We now ask which of 9 films that contain lanthanum has an ionisation energy of 5.6 eV, within 0.1 eV, calculating the ionisation energy for one candidate at a time with PBEsol in the unnamed code. The following table summarises the mean nearest-neighbour distance for all candidates, as obtained in earlier calculations.

| candidate | crystal structure | film | mean nearest-neighbour distance (Å) |
|---|---|---|---|
| LaTaO4(010) | C2/c | 11.4 Å | 1.95 |
| LaBiTe2O(110) | P4/nmm | 8.5 Å | 2.63 |
| La2SbTe3(100) | P4/nmm | 8.8 Å | 3.09 |
| LaAlO3(11-20) | R-3c | 5.4 Å | 1.94 |
| LaSi(010) | Pnma | 4.0 Å | 2.67 |
| LaNbO4(101) | I4_1/a | 14.6 Å | 1.95 |
| LaTaSi2O8(100) | I-4m2 | 10.3 Å | 1.73 |
| LaScO3(001) | Pnma | 5.6 Å | 2.08 |
| Ba2LaTaO6(010) | C2/m | 6.0 Å | 2.13 |

Within films that contain lanthanum, earlier results show that a lower ionisation energy is mostly found together with a larger mean nearest-neighbour distance, and we let this guide the choice.

The search opens with LaTaSi2O8(100), whose calculated ionisation energy is 7.0 eV. This is too high, so a crystal with a larger mean nearest-neighbour distance is chosen next: Ba2LaTaO6(010), with a mean nearest-neighbour distance of 2.13 Å. It gives 4.6 eV. Since the value is too low, the search turns to a smaller mean nearest-neighbour distance, choosing LaAlO3(11-20) (1.94 Å). It gives 5.9 eV. As the last result is too high, we pick LaScO3(001), whose mean nearest-neighbour distance of 2.08 Å is larger, and find 5.6 eV. This crystal thus meets the target of 5.6 eV within the tolerance, and the search is complete after four runs.